To find out at which pressure the volume per atom of Co3IrSi3Ge (R3) equals 11.90 Å³ within 0.02 Å³, a series of PBE runs was made in GPAW. We only have calculations at 0, 2.5, 5 and 7.5 GPa, so those are the settings to choose from.

Starting at 0 GPa, we get 12.03 Å³. So far the result is too high. We know that pressure lowers the volume per atom, so the search moves to 5 GPa. That run gives 11.77 Å³. Going by a straight line through the last two runs, the target should be at about 2.5 GPa. Running at the nearest setting, 2.5 GPa, gives 11.89 Å³. That is within the tolerance, so the search stops here.